### Tuning the lattice parameter c of Al7Cu (C2/m) by pressure

For Al7Cu (C2/m), the lattice parameter c should reach 4.793 Å, give or take 0.004 Å. The setting varied is the pressure, and each run uses PBEsol in VASP. Runs are available only at the following settings: 0, 1.5, 3 and 6 GPa.

At 0 GPa, the starting point, the result is 4.801 Å.

The value so far is too high. Since pressure usually shortens the lattice parameters, the next setting to try is 1.5 GPa, and it gives 4.782 Å. Between 0 GPa and 1.5 GPa there is no available setting, and neither of them comes within the tolerance of the target. The target, 4.793 Å, still lies between their two results. The closer of the pair is 0 GPa, at 4.801 Å, and a straight-line estimate places the target at about 0.6 GPa.